Using VASP 6.6.1 at the PBEsol level, I search 13 crystals that contain lead for a formation energy of -0.990 eV/atom, with a tolerance of 0.100 eV/atom, calculating one candidate at a time. The table gives the volume per atom of every candidate, as obtained in earlier calculations.

| candidate | structure | volume per atom (Å³) |
|---|---|---|
| CaTi2PbO6 | Cmcm | 11.608 |
| Mn3GaCo3Pb | P4mm | 12.989 |
| SrZr2PbO6 | Amm2 | 14.334 |
| NbGaPb2O6 | Amm2 | 12.696 |
| InFePb | Ima2 | 19.682 |
| BaCu4PbO4 | I-4m2 | 15.535 |
| NaLaPb2O6 | I-42m | 14.419 |
| SrTi2PbO6 | P-6m2 | 13.222 |
| La2SnPbO6 | P4/mmm | 15.134 |
| MnPb | P2_13 | 19.461 |
| MgPbTeSe | R3m | 26.919 |
| Pb2NCl | P-4m2 | 25.577 |
| HfSnPb3O7 | I4mm | 14.712 |

Since earlier results for crystals that contain lead mostly pair a larger volume per atom with a higher formation energy, I use the volume per atom to pick which candidate to try.

SrZr2PbO6 is calculated first and gives -2.986 eV/atom.

With the result below the target, I move to InFePb, whose volume per atom of 19.682 Å³ is larger. The calculation gives 0.191 eV/atom.

The last two results, joined by a straight line, place the target at a volume per atom of roughly 17.694 Å³. I take MnPb, whose volume per atom of 19.461 Å³ is closest, and obtain 0.532 eV/atom.

Against expectation, MnPb moves the result away from the target. The volume per atom clearly does not tell the whole story. Since the value is too high, the next candidate should have a smaller volume per atom. I take NaLaPb2O6 (14.419 Å³), which yields -1.642 eV/atom.

A linear estimate from the last two points gives a volume per atom of about 15.931 Å³. I therefore calculate BaCu4PbO4, with 15.535 Å³ the closest remaining, and get -1.009 eV/atom.

The value agrees with -0.990 eV/atom within the tolerance, so this crystal is the answer to the search.